For PbSeO3 (single layer), what biaxial strain in its plane gives a minimum direct gap of 4.06 eV within 0.01 eV? Calculations with r2SCAN+SOC, done in the unnamed plane-wave code, will tell us. Runs were not possible at arbitrary settings. We could use -1.5, 0, +1.5 and +3 % and no others.

We begin at 0 % and obtain 4.15 eV.

The result lies above the target, but from a single run the right direction is unknown. A run at +3 % gives 3.96 eV.

Drawing a straight line through the last two results, we expect the target near +1.4 %. We take the closest setting we can, +1.5 %, and get 4.06 eV.

That is close enough to the target of 4.06 eV, and no further runs were needed. In total the search took three runs.